# A search over the biaxial strain in the (111) plane for a chosen density of CuPd (CsCl type)

The question here is which biaxial strain in the (111) plane brings the density of CuPd (CsCl type) to 10.95 g/cm³ within 0.01 g/cm³, and we address it with SCAN in VASP. Because the runs could be performed only at -1.5, -1, -0.5 and 0 %, the search for the wanted value is restricted to these settings.

We begin at 0 %, which yields 10.83 g/cm³. The value so far was too low. Because stretching a crystal usually lowers its density, the next run used -1 %, which gave 10.95 g/cm³. This meets the target of 10.95 g/cm³ within the tolerance, and the search stops.